This search looks for the pressure that brings the mean nearest-neighbour distance of Al2GaN3 (P4/nmm) to 1.9964 Å (tolerance 0.0020 Å). Calculations use PBEsol in VASP. The available settings are limited to 0, 5, 10 and 20 GPa, and the answer must be sought among these.

At 0 GPa the first run comes out at 2.0202 Å. The value so far is too high. Since pressure usually brings the atoms closer together, the next run uses 5 GPa, which gives 2.0083 Å. The linear estimate says about 10.0 GPa. We ran the nearest available setting, 10 GPa, and got 1.9972 Å. This falls within the tolerance of the target, and the search ends after three runs.